# Ca2LiLaTi4O12 (I4/mmm): choosing the pressure to reach a target minimum direct gap

For Ca2LiLaTi4O12 (I4/mmm), we search for the pressure that brings the minimum direct gap to 2.153 eV within 0.006 eV. Each run is an RPBE calculation in GPAW. We took the structures as relaxed with LDA and did not relax them again. Only the settings 0, 4, 8 and 16 GPa can be computed, and the search is restricted to these values.

At 0 GPa, the first calculation gives 2.108 eV. Since the first run, at the very edge of the range, fell short of the target, the search could only move one way. The run at 4 GPa followed and returned 2.138 eV.

We need to go further in the same direction, and 8 GPa gives 2.166 eV. Settings 4 GPa and 8 GPa bracket the target of 2.153 eV, but neither result lies within the tolerance, and there is no available setting between them. The best we can report is 8 GPa, which gave 2.166 eV. Linear interpolation between the two places the target at about 6.1 GPa.